Which biaxial strain in the (100) plane gives Cs2Ni3P2I2 (Fmm2) a density of 4.851 g/cm³, to within 0.006 g/cm³? Calculations with PBEsol in VASP are used to find out. Consider only -1, -0.5, 0, +0.5 and +1 %, since runs at any other setting are not possible here.

We begin at 0 % and obtain 4.916 g/cm³. The value so far is too high. Since stretching a crystal usually lowers its density, the next setting is +0.5 %. It gives 4.884 g/cm³.

A straight line through the last two runs reaches the target at about +1.02 %. The nearest available setting is +1 %, which gives 4.853 g/cm³. The tolerance is satisfied, and the search is complete.